### How to screen crystals that contain aluminium for a target band gap

Using PBE+D3(BJ) in GPAW, we will calculate the band gap of 15 crystals that contain aluminium one by one until we find one at 1.2 eV, allowing a deviation of 0.1 eV. The table below collects the formation energy for all candidates, known from earlier calculations.

\begin{tabular}{lrr}
\hline
candidate & structure & formation energy (eV/atom) \\
\hline
Al2BiPO8 & P222 & -1.7107 \\
LiAlI4 & I4\_1md & -1.0409 \\
AlIn2Sb2As & P3m1 & -0.0683 \\
Al2B4P3N3 & Cm & -0.3161 \\
Al2AsPO8 & P222 & -1.9048 \\
AlCuI4 & C2/m & -0.6780 \\
Al2Ga3As5 & Cm & -0.3461 \\
Al2Cu & I4/mmm & -0.0858 \\
Al2Ga6Te3Se3S2 & Pm & -0.4952 \\
Al3B5Sb8 & P3m1 & 0.4258 \\
Al2Ga6TeSe7 & P3m1 & -0.5454 \\
LiAlBr4 & P-4m2 & -1.1826 \\
AlGa2P3 & P3m1 & -0.4557 \\
AlGa2In3Se4S2 & Cm & -0.5653 \\
Al3B3Sb2N4 & P3m1 & 0.1207 \\
\hline
\end{tabular}

Among crystals that contain aluminium, those with a higher formation energy have mostly shown a smaller band gap in earlier results. That rule guides the choice here.

1. Starting with Al2Ga6Te3Se3S2, the calculation yields 0.8 eV.
2. That falls short, so the next candidate is AlGa2In3Se4S2, with a lower formation energy of -0.5653 eV/atom. Its result is 0.7 eV.
3. Contrary to expectation, AlGa2In3Se4S2 moved the result away from the target. The formation energy alone does not decide the outcome, and the search goes on. Because the result is too low, we choose LiAlI4, whose formation energy of -1.0409 eV/atom is lower. Its result is 1.2 eV.

That value is close enough to the target of 1.2 eV, and this crystal is the one the search was after. It took three runs.